# Minimum direct gap among crystals that contain tin

The task is to find, among 12 crystals that contain tin, one with a minimum direct gap of 0.467 eV, within 0.100 eV. Candidates are calculated one by one with HSEsol in the unnamed code. The geometries used here were relaxed with r2SCAN first. The following table gives the mean atomic mass, known in advance, for all candidates:

| candidate | structure | mean atomic mass (u) |
|---|---|---|
| Si3Sn | P3m1 | 51 |
| ZnSnAs2 | P-4m2 | 83 |
| Si7SnC8 | P3m1 | 26 |
| KSn2BiO6 | Fm-3m | 58 |
| Zn4SiSnO8 | F-43m | 38 |
| SnS2 | Fd-3m | 61 |
| ZnSnP2 | P-4m2 | 62 |
| LiInSnO4 | Pmc2_1 | 43 |
| Hf3SnPb2O9 | P-3m1 | 81 |
| HgSnCO | R3m | 87 |
| BaSrHfSnO6 | F-43m | 62 |
| Zr3SnPb2O9 | P-3m1 | 63 |

For crystals that contain tin, mean atomic mass and minimum direct gap mostly move in opposite directions in earlier results. A higher mean atomic mass thus points to a smaller minimum direct gap. This rule is limited to crystals that contain tin.

1. For the first candidate, Si7SnC8, the minimum direct gap is 3.443 eV.
2. Too high. Next comes SnS2, whose mean atomic mass is higher at 61 u. Its result is 2.103 eV.
3. Since the result is too high, the next choice is Hf3SnPb2O9, with a higher mean atomic mass of 81 u. The calculation gives 3.118 eV.
4. Contrary to the rule of thumb, Hf3SnPb2O9 moved the result away from the target. The mean atomic mass does not account for everything. More candidates follow. Since the result is too high, the next choice is HgSnCO, with a higher mean atomic mass of 87 u. The calculation gives 0.228 eV.
5. A linear estimate from the last two results points to a mean atomic mass of about 87 u. The closest candidate left is ZnSnAs2, with 83 u. Its result is 0.407 eV.

This crystal is the one we were looking for. The search ends after five runs.